The task is to find the biaxial strain in the (0001) plane that brings the volume per atom of Ba2LaTaO6 (R-3) to 15.724 Å³, within 0.030 Å³, with PBEsol calculations in VASP. No settings other than -2, -1, 0, +1 and +2 % were accessible to the calculations.

At +1 %, the first run yields 16.159 Å³. Since stretching a crystal usually gives it more volume and the present value is too high, −1 % is the natural next setting. It yields 15.852 Å³. A linear estimate from the last two runs puts the target near −1.8 %. The closest setting available is −2 %, which gives 15.745 Å³. The result meets the target of 15.724 Å³ within the tolerance, so the search stops here.